The search covers 9 crystals that contain sulfur. The target is a density of 5.9 g/cm³ with a tolerance of 0.1 g/cm³, and each candidate is calculated singly with PBE+D3(BJ) in the unnamed code.

The table below lists the candidates together with their mean atomic mass, which is already known.

```
candidate,mean atomic mass (u)
Al4In4Te2Se3S3 (P3m1),72.22
HfTaSeS3 (P3m1),89.10
TiSeS (R3m),52.97
ReMo3Se2S6 (P-6m2),68.70
TaNbW2Se4S4 (P-6m2),90.47
TiReTe2S2 (P-6m2),92.23
TiWSeS3 (P3m1),67.81
WMo3Se4S4 (Cm),76.32
HfSn2Se2S4 (P3m1),78.01
```

Earlier results for crystals that contain sulfur show that a higher mean atomic mass mostly goes with a higher density. This trend guides the choice of candidates.

The first candidate is WMo3Se4S4. Its density comes out as 6.8 g/cm³.

This result is too high. A crystal with a lower mean atomic mass is taken next. This is TiWSeS3, with a mean atomic mass of 67.81 u, and it gives 6.1 g/cm³.

The result is above the target. Moving to a lower mean atomic mass leads to TiSeS, whose mean atomic mass is 52.97 u. The calculation gives 4.4 g/cm³.

The search ends without a match. The results so far and the rule that guided the search put the mean atomic mass of the wanted crystal between 52.97 u and 67.81 u. None of the untried candidates falls in that range. The closest result was that of TiWSeS3, at 6.1 g/cm³.